Task: find the biaxial strain in the (0001) plane at which the density of Co3NiGe4 (R3) reaches 9.499 g/cm³ within 0.020 g/cm³, using LDA calculations in CP2K. The calculations can be run at -1.6, -0.8, 0, +0.8 and +1.6 % and at no other setting.

At +1.6 %: 9.145 g/cm³. The value is too low. Since stretching a crystal usually lowers its density, the next setting is 0 %, which gives 9.331 g/cm³.

Drawing a straight line through the last two results gives roughly −1.45 %. The closest setting, −1.6 %, yields 9.508 g/cm³. The target of 9.499 g/cm³ is met within the tolerance, and the search stops here.

The table below gathers these runs in sequence.

\begin{tabular}{lr}
\hline
strain (\%) & density (g/cm³) \\
\hline
1.6 & 9.145 \\
0 & 9.331 \\
-1.6 & 9.508 \\
\hline
\end{tabular}